Finding a crystal with a given lattice parameter a among crystals of space group R-3c

We want a crystal among 10 crystals of space group R-3c whose lattice parameter a is 4.6072 Å to within 0.0500 Å. Each candidate is calculated separately with LDA in CP2K 2026.2.

The candidates and their known mean atomic masses:

| candidate | mean atomic mass (u) |
|---|---|
| CdSeO3 | 47.9 |
| MgCO3 | 16.9 |
| ScBSe3 | 58.5 |
| ScBO3 | 20.8 |
| Y2O3 | 45.2 |
| YGaO3 | 41.3 |
| ScBS3 | 30.4 |
| V2O3 | 30.0 |
| CaCO3 | 20.0 |
| CdPbO3 | 73.5 |

Earlier calculations on crystals of space group R-3c show mean atomic masses and lattice parameters a rising mostly together: a higher mean atomic mass tends to come with a larger lattice parameter a. The search relies on this. For CdPbO3, the first candidate, the calculated lattice parameter a is 5.8139 Å. This is too high, so the next candidate has a lower mean atomic mass: ScBS3, at 30.4 u. It gives 5.8769 Å. The rule of thumb fails for ScBS3, whose result is further from the target. Since the mean atomic mass does not tell the whole story, the search continues. To bring the value down, the next choice has a lower mean atomic mass: CaCO3, with 20.0 u, giving 4.9677 Å. The last result is above the target, so MgCO3 follows, whose mean atomic mass of 16.9 u is lower. It yields 4.6280 Å. This crystal is the one that was looked for, so the search ends after four runs.